The question was which of 11 crystals that contain selenium had a mean nearest-neighbour distance of 2.3536 Å, within 0.0200 Å. We calculated the mean nearest-neighbour distance one candidate at a time, with MACE-MPA-0 in MACE.

We already had the mean atomic mass of all candidates. Here it is.

```
candidate      structure  mean atomic mass (u)
InCuSe2           Pmn2_1                    84
GaMo4Se8           F-43m                    83
ZnSe         zinc blende                    72
SrAl2B2Se7           R32                    60
RbHgSe              Cmcm                   122
CoCu2Se3           P-6m2                    70
CaMgSe2             C2/m                    56
ZnCd2SeS2           Imm2                    72
TlBiSeO             C2/m                   127
Zr2HfSe6            Immm                    93
Zn3CdHg2Se6           Cm                    99
```

For crystals that contain selenium, earlier data linked mean atomic mass and mean nearest-neighbour distance. A higher mean atomic mass mostly came with a larger mean nearest-neighbour distance. That guided which candidate we tried.

We started with Zn3CdHg2Se6. It gave 2.5444 Å. That was too high. So a crystal with a lower mean atomic mass came next: GaMo4Se8, with 83 u. It gave 2.4685 Å. We drew a straight line through the last two results. It reached the target at a mean atomic mass of about 59 u. The closest remaining candidate was SrAl2B2Se7 (60 u). It gave 2.1328 Å. Too low. The next candidate needed a higher mean atomic mass. ZnSe had 72 u and gave 2.4891 Å. A linear estimate placed the target at a mean atomic mass of about 67 u. Among the remaining crystals, CoCu2Se3 was closest at 70 u. It came out at 2.3498 Å. That was within the tolerance, so this crystal was the one sought. No more crystals were tried.